The target is a volume per atom of 29.36 Å³ (within 0.01 Å³) for Cd2TeS (R3m). Calculations with PBEsol in VASP locate the required strain along [1-100] under uniaxial stress. The accessible settings are limited to 0, +1, +2 and +3 %.

A first calculation at +3 % returns 29.53 Å³. At this stage the result is too high. It is known that stretching a crystal usually gives it more volume. The search therefore moves to +1 %, which yields 29.36 Å³. The result agrees with the target of 29.36 Å³ within the tolerance, and the search is complete.